The target is a change in volume per atom of −2.235 %, within 0.100 %. There are 12 point defects in crystals that contain silver to choose from. Each is calculated in turn with PBEsol in VASP 6.6.1. For each candidate, earlier calculations provide the distance to the site's neighbours. These values are given in the table.

| candidate | crystal structure | defect | mean distance to neighbours (Å) |
|---|---|---|---|
| KAgO2 | Cmcm | 25% Sr | 2.5422 |
| Zr2Ag | I4/mmm | Au-doped, cell of 27 atoms | 3.0684 |
| AgAuTe4 | P2/c | Br-doped, cell of 24 atoms | 2.8568 |
| MgZnAg6 | P4/mmm | Al-doped, cell of 32 atoms | 2.8438 |
| Li2AgP | P6_3/mmc | Mn-doped, cell of 24 atoms | 2.6544 |
| YAgAu4 | F-43m | In-doped, cell of 24 atoms | 2.7206 |
| Ag2O | Cmme | 25% N, +1.6% biaxial strain in the (110) plane | 1.9932 |
| Y2AgAuO4 | P-6m2 | Sn-doped, cell of 32 atoms | 2.2073 |
| CsRbInAgBr6 | F-43m | Mg-doped, cell of 40 atoms | 2.6552 |
| CuAg5Sn2 | P2_1/m | 12.5% Bi | 2.9971 |
| Cu7Ag2Au3 | P-4m2 | 7.14% Mn | 2.7327 |
| InAgSe2 | R-3m | Zn-doped, cell of 28 atoms | 2.6810 |

Earlier results for point defects in crystals that contain silver show a trend. Those with a larger distance to the site's neighbours mostly have a larger change in volume per atom. We use this to guide the choice.

The first candidate is Sn-doped Y2AgAuO4. Its change in volume per atom comes out at −0.441 %.

The result is above the target. The next choice is Ag2O with 25% N, with a smaller distance to the site's neighbours of 1.9932 Å. It gives −2.254 %.

This crystal is the one we looked for. The search ends here.